### Finding the share of Li replaced by Cd that gives Li (fcc) a target density

The question here is at which share of Li replaced by Cd the density of Li (fcc) reaches 6.6 g/cm³, within 0.4 g/cm³. We answer it with PBE calculations in Quantum ESPRESSO 7.5. The settings available for a run are 0, 25, 50, 75 and 100 %, and nothing in between.

At 25 %, the first calculation comes out at 3.0 g/cm³. That is too low, and one run does not tell us which way to go, so we try 75 % next. It gives 6.9 g/cm³.

That is close enough to 6.6 g/cm³, and the search ends after two runs. An interpolation between the calculated points puts exactly 6.6 g/cm³ at around 71.2 %.